This search looked for the thickness of a film with (100) faces that brought the mean nearest-neighbour distance of MoSiGe (Pmn2_1) to 2.4949 Å, within 0.0004 Å, using LDA calculations in GPAW. The settings open to the runs were limited to 5, 6.7, 8.4 and 10.1 Å.

The search began at 5 Å, which gave 2.4854 Å. The value from the first run, made at the edge of the available settings, was too low. This left settings on one side only. 8.4 Å came next and gave 2.4939 Å. The direction was right, but the target was not yet reached, so 10.1 Å came next and gave 2.4949 Å. That value was close enough to 2.4949 Å, and the search stopped there, having taken three runs.